### Finding the pressure that gives ZrTiO4 (I4_1md) a chosen mean nearest-neighbour distance

For ZrTiO4 (I4_1md), we search for the pressure that brings the mean nearest-neighbour distance to 1.935 Å, accepting any result within 0.001 Å. All runs use PET-OMAD-S+D3(BJ) in UPET. Runs are available at 0, 3, 6, 9 and 12 GPa and at no other settings.

A first calculation at 0 GPa returns 1.955 Å. The value obtained so far is too high. Since pressure usually brings the atoms closer together, the next run uses 6 GPa, which gives 1.941 Å.

Fitting a straight line through the last two runs, we expect the target near 8.6 GPa. The closest setting available is 9 GPa, and there the result is 1.935 Å. With this result inside the tolerance, we stop after three runs.